Which of the 11 crystals that contain niobium has a product of resistivity and mean free path of 15.30 ×10⁻¹⁶ Ω m², within 0.30 ×10⁻¹⁶ Ω m²? To answer this, candidates were calculated one after another with PBEsol in VASP 6.6.1. Earlier calculations provide the Fermi velocity of each candidate. These are collected in the following table.

```
candidate  structure  mean Fermi velocity (×10⁵ m/s)
NbC             Cmcm                             5.6
HfNbSi2         R-3m                             4.1
TiNbN           P3m1                             2.9
NbGa2         P6/mmm                             4.6
NbGe3         I4/mmm                             4.9
NbMo3         P4/mmm                             7.3
NbPtRu2       P4/mmm                             4.6
MgNbPt2       P4/mmm                             6.1
NbFe3          Fm-3m                             3.4
HfNbC2         P-3m1                             5.3
NbCo2Ni       P4/mmm                             2.4
```

Among crystals that contain niobium, earlier results show that a higher Fermi velocity generally goes with a smaller product of resistivity and mean free path. This trend guided the choice of candidates.

The first candidate, NbGa2, gave a product of resistivity and mean free path of 11.97 ×10⁻¹⁶ Ω m².

Since the value was too low, HfNbSi2 was calculated next, its Fermi velocity of 4.1 ×10⁵ m/s being lower. The result was 13.35 ×10⁻¹⁶ Ω m².

A linear estimate based on the two latest results puts the target near a Fermi velocity of 3.4 ×10⁵ m/s. The nearest remaining candidate is NbFe3, with 3.4 ×10⁵ m/s, which yielded 15.46 ×10⁻¹⁶ Ω m².

This crystal thus satisfies the target of 15.30 ×10⁻¹⁶ Ω m² and concludes the search.